We determine the pressure for which the mean nearest-neighbour distance of In2SbAs (P-4m2) equals 2.72 Å within 0.01 Å, and we do so by running SevenNet-l3i5 calculations in SevenNet. We can only run the calculations at 0, 1.5, 3 and 4.5 GPa.

We begin with a run at 0 GPa, which gives 2.75 Å.

So far the result is too high. We know that pressure usually brings the atoms closer together. This points to 1.5 GPa, which yields 2.72 Å.

Since the value is within the tolerance, the search ends.